Runs with PBE in VASP are used to find the strain along [100] under uniaxial stress at which Mn2AlB2 (Cmmm) reaches a transverse strain of -0.666 %. A deviation of up to 0.080 % is accepted. Runs are possible only at -2.4, -1.2, +1.2 and +2.4 %.

The first run, at +1.2 %, gives -0.354 %. The current value is too high. The next setting follows from physics, because a crystal that is stretched in one direction usually shrinks across it. We choose +2.4 %. It yields -0.672 %. This is close enough to the target of -0.666 %. The search is complete.